### Searching among films with (001) faces that contain oxygen for a given electron affinity

Worked exercise: from a list of 11 films with (001) faces that contain oxygen, identify one with an electron affinity of 6.018 eV, give or take 0.200 eV. The calculations use PBEsol in CP2K and are done one by one.

From earlier calculations, the band gap of each candidate is already known, as listed below.

```
candidate       crystal structure                     film  band gap (eV)
Sn3Se2O4(001)                   –   8 Å, Se at the surface           0.55
Zr2Hf3O10(001)                  –   8 Å, Zr at the surface           3.06
NiWO4(001)                   P2/c                    4.9 Å           0.59
GeO2(001)                  rutile                    4.3 Å           0.43
NbInO4(001)                  P2/c                    7.7 Å           2.59
Ba2HfO4(001)               I4/mmm                   20.0 Å           3.19
ZrTiO4(001)                  P2_1                   10.2 Å           2.65
BaSrSnO4(001)                   –  13 Å, Sr at the surface           2.45
LiScO2(001)              P4_12_12                    6.6 Å           3.47
SnO2(001)                  rutile                    8.0 Å           0.29
ScInO3(001)                  C2/m                   13.1 Å           2.69
```

Earlier results for films with (001) faces that contain oxygen show that those with a larger band gap mostly have a smaller electron affinity. We use this to guide the choice.

We begin with Ba2HfO4(001), and its electron affinity is found to be 0.565 eV.

The result is below the target. The next candidate should have a smaller band gap, and SnO2(001), at 0.29 eV, gives 5.985 eV.

This crystal is therefore the one we wanted, found after two runs.